The task is to find the pressure at which ScB2 (P6/mmm) has a Grüneisen parameter of 1.20, to within 0.01. The calculations use PBEsol in VASP. The choice of settings is limited to 0, 5, 10, 15 and 20 GPa.

The search begins at 20 GPa, with a result of 1.12.
The first result, taken at an end of the range, was too low. This leaves only one direction open. Running with 10 GPa gives 1.17.
Fitting a straight line to the last two results puts the target near 4.0 GPa. The run at 5 GPa, the nearest setting, gives 1.20.
This meets the target of 1.20 within the tolerance, and the search stops.